### Searching over the pressure for a target band gap in GaAlAs2 (R3m)

We look for the pressure that brings the band gap of GaAlAs2 (R3m) to 0.76 eV, with a tolerance of 0.01 eV, using PBE calculations in VASP. Calculations can only be run at the following settings: 0, 0.5, 1 and 1.5 GPa.

Starting at 0 GPa, we obtain 0.67 eV. At the extreme setting the value is too low. With no setting further out to try, the search has to continue on the opposite side, and 1 GPa is the next candidate. Its result is 0.76 eV. As this falls within the tolerance, we stop the search, having made two runs in total.